This part of the data set looks for a crystal among 12 crystals that contain sulfur whose density is 5.164 g/cm³, to within 0.200 g/cm³. Candidates are calculated one after the other with PBEsol in VASP 6.6.1. The following table lists the candidates together with their mean atomic masses, which were available beforehand.

```
candidate,structure,mean atomic mass (u)
Cs2HgS2,Pbam,106.1
HfTi2Pb3S9,Cmmm,79.0
SnPb2TeS2,Immm,120.8
Pb3SeS2,P-3m1,127.4
Mg7Se2S5,I-4m2,34.9
ZnHg3TeS3,Pmm2,111.4
LiCuBi2S6,R3,68.1
BaMg2S3,Cmcm,47.0
CaZnSeS,R3m,54.1
RbKS3,Cmc2_1,44.1
Zr2HfTiS8,R3m,55.4
Hg4Te2SeS,P1,146.1
```

The choice of candidates followed a trend seen in earlier results for crystals that contain sulfur, where a higher mean atomic mass mostly comes with a higher density. The search starts with Pb3SeS2, whose density comes out at 7.961 g/cm³. The result is too high. A crystal with a lower mean atomic mass is chosen next, namely HfTi2Pb3S9, with 79.0 u, and the calculation gives 5.873 g/cm³. The last two results, joined by a straight line, point to a mean atomic mass of about 62.6 u. Since LiCuBi2S6 comes nearest among those left, with 68.1 u, it is calculated next and gives 5.380 g/cm³. According to a linear estimate based on the last two results, a mean atomic mass of about 63.3 u should meet the target. Of the remaining candidates, Zr2HfTiS8 lies closest at 55.4 u, and the calculation returns 5.175 g/cm³. This crystal is the one that was looked for, and the search stopped here.